We look for the pressure at which MgZnO2 (P-4m2) has a band gap of 2.237 eV. A result within 0.010 eV of this counts as a match. All runs use PBE+D3(BJ)-ATM in the unnamed plane-wave code. To answer this, we work with a short list of settings: 0, 5, 10 and 15 GPa. No other settings can be used for the runs.

To start, we run the calculation at 0 GPa. It gives 1.967 eV. With 5 GPa, the next run gives 2.078 eV. We chose this setting because the first run, made at one end of the range, gave a value that was too low, which leaves only the settings on one side. A linear estimate from the last two runs puts the target at about 12.2 GPa. The nearest setting we can use is 10 GPa, which gives 2.182 eV. We moved in the right direction, but not far enough. So we go on to 15 GPa and get 2.233 eV. That result lies within the tolerance, and we can stop here. The search took four runs.

The following table gathers the runs we have just walked through, from first to last.

```
pressure (GPa)  band gap (eV)
0                       1.967
5                       2.078
10                      2.182
15                      2.233
```